The question for Pb3Se2S (Immm) is which biaxial strain in the (001) plane gives a band gap of 0.43 eV within 0.02 eV. Runs with r2SCAN+rVV10 in the unnamed code settle it. Calculations can be done at 0, +1.2, +2.4 and +3.6 % only, which sets the resolution of the answer.

The first run, at 0 %, gives 0.56 eV.

Run one was made at the edge of the available settings. Its value was too high, which leaves settings on one side only. Setting +1.2 % comes next and gives 0.44 eV.

That meets the target of 0.43 eV within the tolerance. The search ends after two runs.